Using PBEsol in VASP, we calculate the density of states near the Fermi level of V3Ge (Pm-3n) at several settings of the biaxial strain in the (001) plane, looking for the one that gives 1.340 states/eV per atom within 0.030 states/eV per atom. Runs are available at -4.5, -3, -1.5 and 0 % and at no other settings.

To begin, we try -3 %. The result is 1.140 states/eV per atom.

The value is below the target, but a single run does not show the direction. A second run at -4.5 % gives 0.975 states/eV per atom.

A linear estimate from the last two runs points to about -1.2 %. The nearest setting available is -1.5 %, and there the result is 1.342 states/eV per atom.

This result is close enough to the target, so the search stops after three runs.